Finding the pressure that gives SrWO4 (I4_1/a) the wanted mean nearest-neighbour distance

So, for SrWO4 (I4_1/a), we're looking for the pressure where the mean nearest-neighbour distance comes out at 1.8953 Å, within 0.0010 Å. Each run is a PBEsol calculation in GPAW 26.7.0. The runs available to us cover 0, 2.5, 5, 7.5 and 10 GPa, and nothing in between.

At 0 GPa, the first calculation comes out at 1.9146 Å. We are too high at this point. The physics helps here: pressure usually brings the atoms closer together. So we move to 2.5 GPa, and that gives 1.9072 Å. A straight line through the last two runs hits the target at about 6.5 GPa. The nearest available setting is 7.5 GPa, and there we get 1.8956 Å. Close enough to 1.8953 Å, and the search ends after three runs.